The aim of this series of runs is to find the pressure at which the Fermi velocity of CoPd (R-3m) reaches 3.634 ×10⁵ m/s, within 0.005 ×10⁵ m/s. Each run is a PBEsol calculation in SIESTA. The settings available for runs are 0, 1.5, 3, 4.5 and 6 GPa, and each run uses exactly one of them.

The first run, at 6 GPa, gives 3.668 ×10⁵ m/s.

The search began at one end of the settings, where the result turned out too high. Only one direction was left open after that, and the following run, at 4.5 GPa, gave 3.644 ×10⁵ m/s.

The last step went in the right direction but not far enough, so the next run is made further on, at 3 GPa, and gives 3.621 ×10⁵ m/s.

No setting met the tolerance. 3 GPa and 4.5 GPa are neighbouring settings whose results lie on either side of the target of 3.634 ×10⁵ m/s, but neither comes close enough. The closer of the two is 4.5 GPa, with 3.644 ×10⁵ m/s, and a straight line between the two results reaches the target at about 3.8 GPa.

The runs described above are summarised in the table that follows, listed in the order in which they were run.

\begin{tabular}{lr}
\hline
pressure (GPa) & mean Fermi velocity (×10⁵ m/s) \\
\hline
6 & 3.668 \\
4.5 & 3.644 \\
3 & 3.621 \\
\hline
\end{tabular}